## A prescribed mean nearest-neighbour distance for Te (P3_121) and the share of Te replaced by Se required to reach it

For Te (P3_121), the share of Te replaced by Se is sought at which the mean nearest-neighbour distance amounts to 2.83 Å, with a tolerance of 0.02 Å. Calculations with PBE+D3(BJ) in GPAW 26.7.0 serve to find it. The settings open to calculation are restricted to 0, 8.3, 41.7, 75 and 100 %.

A value of 2.44 Å results from the first run, at 100 %.

A value that is too low was obtained in the first run, which used the end point of the range of settings. The remaining settings all lie on one side of it, and 41.7 % is taken next. It gives 2.64 Å.

The target has been approached but not reached, and the next run is accordingly made further on, at 0 %. The result is 2.90 Å.

If the last two runs are joined by a straight line, the target is reached at about 11.2 %. The nearest setting that can be used is 8.3 %, where the value is 2.84 Å.

The tolerance is thereby met, and no further runs are needed.